## A prescribed volume per atom for GaFe3Bi (R-3m) and the biaxial strain in the (0001) plane required to reach it

The following question is considered: at which biaxial strain in the (0001) plane is a volume per atom of 15.60 Å³ obtained for GaFe3Bi (R-3m), within 0.04 Å³? It is answered by calculations with PBE in GPAW 26.7.0. The settings open to calculation are restricted to -1.6, -0.8, 0, +0.8 and +1.6 %.

The search is begun at -1.6 %, where 15.15 Å³ is obtained. Because the current result is too low and stretching a crystal usually gives it more volume, the search proceeds to 0 %. The value found there is 15.50 Å³. A linear estimate from the last two runs places the target at about +0.46 %. The run is therefore made at +0.8 %, the nearest available setting, and yields 15.68 Å³. No setting meets the tolerance. The settings 0 % and +0.8 % are neighbours, and their results enclose the target of 15.60 Å³ without either coming close enough. Of the two, +0.8 % comes closest, giving 15.68 Å³. Interpolating linearly between them, the target would be reached at about +0.44 %.